# Finding a crystal with a given ionisation energy among films with (11-20) faces

The goal is an ionisation energy of 4.60 eV, within 0.10 eV. The candidates are 11 films with (11-20) faces. We compute them one by one using PBEsol in SIESTA. The structures were relaxed beforehand. That was done with LDA. Here is the band gap of each candidate. We know these from earlier calculations.

```
candidate            crystal structure                    film  band gap (eV)
SiGe2C(11-20)                      R3m                   3.5 Å            0.7
Sc2Ga5In3N10(11-20)                  –  8 Å, Sc at the surface            1.6
LiNbO3(11-20)                      R3c                   7.6 Å            2.6
In3AsP2(11-20)                    P3m1                   4.2 Å            1.7
NaNbO3(11-20)                      R3c                   8.1 Å            2.8
Zn5TeSe4(11-20)                    R3m                   8.0 Å            2.2
BaCa2Sb2(11-20)                  P-3m1                  10.2 Å            1.4
CdPbTe2(11-20)                    R-3m                   8.7 Å            0.5
Al2Ga5In3N10(11-20)                  –  8 Å, Al at the surface            1.2
GaInN2(11-20)                        –  8 Å, In at the surface            0.9
GaAuTe2(11-20)                    P3m1                   4.4 Å            1.5
```

Among films with (11-20) faces, earlier results link the two properties. A larger band gap mostly comes with a higher ionisation energy. That guides the next choice.

1. The search begins with NaNbO3(11-20). Its ionisation energy is 6.94 eV.
2. The value is above the target. Next comes a crystal with a smaller band gap: Al2Ga5In3N10(11-20), at 1.2 eV. Its result is 5.45 eV.
3. Too high. We move to CdPbTe2(11-20), whose band gap is smaller at 0.5 eV. That gives 4.66 eV.

That result falls inside the tolerance. The search ends here with this crystal, after three runs.